For Ga2AsP (R3m), the strain along [11-20] under uniaxial stress is sought at which the transverse strain comes to −0.25 %, within 0.05 %. Each run is a calculation with GFN1-xTB in tblite 0.8.0. The set of settings at which calculations were possible is limited to -2, -1, +1 and +2 %.

The search begins at −2 %, where the value obtained is 0.51 %.

Given that the present result is too high, and given that a crystal that is stretched in one direction usually shrinks across it, the appropriate next setting is −1 %. It gives 0.26 %.

A linear estimate from the last two runs places the target near +1.0 %. The closest setting that can be used is +1 %, and there the value is −0.26 %.

Since this agrees with the target of −0.25 % to within the tolerance, the search concludes after three runs.